Finding the biaxial strain in the (001) plane that gives InB3N4 (P-43m) a chosen density

The aim is to find the biaxial strain in the (001) plane at which the density of InB3N4 (P-43m) reaches 5.23 g/cm³, within 0.01 g/cm³. Calculations with MACE-MPA-0 in MACE answer this. Only the settings -0.75, 0, +0.75 and +1.5 % are accessible in the calculations.

The search begins at 0 %, which gives 5.18 g/cm³.

It is known that stretching a crystal usually lowers its density. With the current value too low, this fixes the side on which the next setting lies. The run at −0.75 % gave 5.23 g/cm³. This result lies within the tolerance, so the search ends here.